## Search over the biaxial strain in the (111) plane for a target band gap of Sr2HfTiO6 (Fm-3m)

Calculations with LDA in SIESTA were used to establish the biaxial strain in the (111) plane at which Sr2HfTiO6 (Fm-3m) attained a band gap of 2.11 eV, with a tolerance of 0.01 eV. Structural relaxation had been carried out beforehand with PBE, and those structures were used without change. The grid of settings comprised 0, +0.8, +1.6 and +2.4 % only.

The first run, at 0 %, gave 2.35 eV. The starting run was made at the end of the available range, and its value was too high. Only settings on one side were left, and +1.6 % was tried next. It gave 2.19 eV. The straight line through the previous two runs crossed the target at about +2.40 %. At +2.4 %, the setting nearest to this, the value was 2.11 eV. The result met the target of 2.11 eV within the tolerance, so no further runs were made.